The goal is to find, among 10 crystals that contain manganese, a crystal whose net spin moment per atom is 1.07 μB to within 0.05 μB. The net spin moment per atom was computed with PBEsol in GPAW, candidate by candidate. For each candidate, the density of states near the Fermi level is already available from earlier calculations:

```
candidate             DOS within 0.2 eV of the Fermi level (states/eV per atom)
TaMn2Al (Heusler)                                                           0.8
MnFe5Co2Pt2 (P4/mmm)                                                        0.9
CaHfMn4Si4 (C2/m)                                                           0.5
Mn2P (P-62m)                                                                0.9
MnPd2Sb (Heusler)                                                           0.4
MnCo3Ni3Pt (P-4m2)                                                          1.5
SrMnCuAs2 (I-4m2)                                                           0.4
HfMnSi2Pb2 (C2/m)                                                           0.6
MnFeNiPd (P4mm)                                                             0.7
BaYMnCuO5 (P4mm)                                                            0.2
```

Looking at earlier results for crystals that contain manganese, those with a higher density of states near the Fermi level tend to have a larger net spin moment per atom. I used that to pick candidates.

MnCo3Ni3Pt comes first, at 1.15 μB. That's too high, so next is a crystal with a lower density of states near the Fermi level: MnFe5Co2Pt2, at 0.9 states/eV per atom. It gives 1.69 μB. MnFe5Co2Pt2 went in the opposite direction to what the density of states near the Fermi level suggested, so the density of states near the Fermi level is only a rough guide. Since the result is above the target, I picked a crystal with a lower density of states near the Fermi level, MnPd2Sb with 0.4 states/eV per atom, and got 1.06 μB. It's within the tolerance, so this is the one. Total: three runs.